I tried to determine the pressure at which SnBi2P2I2 (R3m) reaches a density of 7.37 g/cm³, allowing a deviation of 0.04 g/cm³. All runs were done with PBE+D3(BJ) in Quantum ESPRESSO 7.5. Runs were possible only at 0, 1.5, 3 and 6 GPa, so I had to choose from these values.

My first run, at 0 GPa, gave 7.08 g/cm³. The value so far was too low. Since pressure raises the density, I moved to 1.5 GPa, which gave 7.35 g/cm³. That is close enough to the target of 7.37 g/cm³, and the search ended after two runs.